For TiSi2 (Fddd), we search for the biaxial strain in the (001) plane at which the density equals 4.314 g/cm³ within 0.010 g/cm³. All runs use LDA in VASP 6.6.1. Runs are possible at -2, -1, 0, +1 and +2 %, and at no other setting.

The first run, at 0 %, gives 4.244 g/cm³. We know that stretching a crystal usually lowers its density. With the current value too low, this points to -1 %, which yields 4.317 g/cm³.

We accept this result, since it falls within the tolerance around the target 4.314 g/cm³. The search ends after two runs. Interpolating between the runs, exactly 4.314 g/cm³ would occur at about -0.96 %.